For SnO2 (rutile), the goal is a volume per atom of 12.18 Å³ within 0.04 Å³, and the biaxial strain in the (110) plane that gives it is sought through PET-OMAD-S calculations in UPET 0.3.1. The available settings were limited to 0, +1.2, +2.4 and +3.6 %.

The first run, at +1.2 %, gives 12.42 Å³. So far the result is too high, and because stretching a crystal usually gives it more volume, the search moves to 0 %. There the calculation gives 12.18 Å³. That run, at 0 %, reaches 12.18 Å³ and so meets the target. In total, two runs were needed.